The aim of this part is to find the pressure at which the Debye temperature of CaMg2Bi2 (P-3m1) reaches 227.8 K, to within 0.9 K, using PBEsol calculations in VASP. Only the settings 0, 1, 2 and 4 GPa were available for the runs.

The search begins at 0 GPa, where the result is 219.3 K. A value below the target was obtained in the first run, which used a setting at one end of the range. The search is therefore continued on the one remaining side, with 1 GPa. The result is 223.6 K. A straight line through the last two runs reaches the target at about 2.0 GPa, so the next run was made at the nearest available setting, 2 GPa, which gives 227.7 K. This is close enough to the target of 227.8 K, so the search ended after three runs.